At which biaxial strain in the (0001) plane does the band gap of Si5SnC6 (P3m1) reach 0.995 eV, within 0.010 eV? Calculations with PBE in GPAW answer this. Calculations can be done at 0, +0.75, +1.5 and +2.25 % and at no other setting.

At +1.5 %, the first run gives 0.929 eV. With the value too low and the direction unknown after one run, the next run is at +0.75 %. It yields 0.858 eV. The last two runs, joined by a straight line, point to about +2.20 %. At +2.25 %, the nearest setting available, the result is 0.991 eV. The result lies close enough to 0.995 eV, so the search stops after three runs.

The table below lists every run described above, in the order in which it was made.

```
strain (%)  band gap (eV)
1.5                 0.929
0.75                0.858
2.25                0.991
```